## HfCu2P2 (P-3m1) and its mean nearest-neighbour distance: a scan of biaxial strain in the (0001) plane

To find the biaxial strain in the (0001) plane giving HfCu2P2 (P-3m1) a mean nearest-neighbour distance of 2.3425 Å (tolerance 0.0009 Å), a series of PBEsol calculations was carried out in the unnamed code. The settings open to calculation are limited to -1.5, -1, -0.5 and 0 %.

The initial calculation, at 0 %, returns 2.3483 Å. At this stage the result is too high. It is known that stretching a crystal usually moves its atoms apart, so the search moved to -1 %, which gave 2.3357 Å.

On a linear estimate from the two latest runs, the target lies near -0.46 %. The nearest setting is -0.5 %, giving 2.3419 Å. As this is within the tolerance around the target, the search ends.